We want to find the strain along [0001] under uniaxial stress at which Al3NO3 (R-3m) has a volume per atom of 9.207 Å³, give or take 0.009 Å³. To get there, we run PBEsol in VASP. The runs are limited to -1, 0, +1 and +2 %, with nothing in between.

At 0 %, the result is 9.147 Å³.
So far the result is too low. The physics helps here: stretching a crystal usually gives it more volume. Following that, we pick +2 %, which comes out at 9.270 Å³.
From a straight line through the last two runs, the target should be around +1.0 %. We run at +1 %, the nearest available setting, and get 9.208 Å³.
That does it: at +1 % we get 9.208 Å³, which meets the target of 9.207 Å³ after three runs.